## Comparing crystals that contain nitrogen against a target minimum direct gap

Which of 11 crystals that contain nitrogen has a minimum direct gap of 2.889 eV, within 0.100 eV? The minimum direct gap is calculated for one candidate at a time, with PBEsol in GPAW 26.7.0. These calculations start from structures that had already been relaxed with PBE.

Each candidate is listed here with its mean atomic mass, which needs no new calculation.

```
candidate    structure  mean atomic mass (u)
SiGe4SnN8         C2/m                 39.24
ZrSi2Ge3N8          Pm                 34.10
NbNO            I4_1md                 40.97
ScInN2          P4/nmm                 46.95
Sc2Al3GaN6        C2/m                 27.05
Al2InP2N         I-4m2                 40.79
SiGeN2O             Cm                 28.95
AlBN2            P-4m2                 16.45
ScAlN2              C2                 24.99
HfSi3GeSnN8         Pm                 40.44
Si2GeN4         P2_1/m                 26.40
```

The choice here is guided by earlier results for crystals that contain nitrogen: a higher mean atomic mass mostly comes with a smaller minimum direct gap.

For SiGe4SnN8, the first candidate, the calculated minimum direct gap is 1.195 eV.

To bring the value up, the search moves to a lower mean atomic mass. With 24.99 u, ScAlN2 is chosen, and it gives 1.853 eV.

Too low. A lower mean atomic mass should help, so AlBN2 (16.45 u) comes next and yields 2.919 eV.

This is the crystal that was sought, and no further candidates need to be checked.